My aim in this section is to find the strain along [0001] under uniaxial stress at which CrB2 (P6/mmm) attains a uniaxial stress of 3.5 GPa, to within 0.3 GPa. The calculations were done with PBEsol, using GPAW 26.7.0. The available data are limited to the settings -1, -0.5, +0.5 and +1 %.

The run at -0.5 %, with which I began, gives -1.7 GPa. The search has so far produced a value that is too low. As more stretching needs more tensile stress, the setting to try next is +1 %. Its result is 3.4 GPa. This lies within the tolerance of the target, so I end the search here, after two runs.